To find the biaxial strain in the (0001) plane that gives Co2NiPd (R-3m) a volume per atom of 11.22 Å³ within 0.03 Å³, I ran PBEsol calculations in the unnamed code. Settings other than -3, -2, -1 and 0 % cannot be run.

Starting at -1 % gives 11.46 Å³.
The value so far is too high. Since stretching a crystal usually gives it more volume, the next run was -3 %, which gave 11.15 Å³.
The target lies between the results at -3 % and -1 %, so the next run is at -2 %, between them. It gives 11.31 Å³.
No setting reaches the target of 11.22 Å³ within the tolerance. The target lies between the results for -3 % and -2 %, which are neighbouring settings, but neither result is close enough. The closest is -3 %, at 11.15 Å³. A straight line between the two results reaches 11.22 Å³ at about -2.6 %.